So here's the problem: of 10 crystals of space group R-3c, which one has a formation energy of -1.20 eV/atom, to within 0.10 eV/atom? We'll compute the formation energy one candidate at a time, with LDA in CP2K 2026.2.

So before starting, here is the mean nearest-neighbour distance of each candidate, as found in earlier calculations.

```
candidate  mean nearest-neighbour distance (Å)
NaBiO3                                   2.136
Al2O3                                    1.844
YAlO3                                    1.935
In2O3                                    2.121
ZrHgS3                                   2.469
Ga2O3                                    1.922
Ti2O3                                    1.978
Mg3N2                                    2.085
Sc2O3                                    2.039
Ca3N2                                    2.374
```

The choice is guided by earlier results for crystals of space group R-3c, in which a larger mean nearest-neighbour distance mostly came with a higher formation energy. Let's begin with In2O3. Its formation energy is -1.80 eV/atom. The result is below the target, so we pick a crystal with a larger mean nearest-neighbour distance, namely NaBiO3 at 2.136 Å, and get -1.17 eV/atom. Since the result is within the tolerance of the target value, this is the crystal we wanted.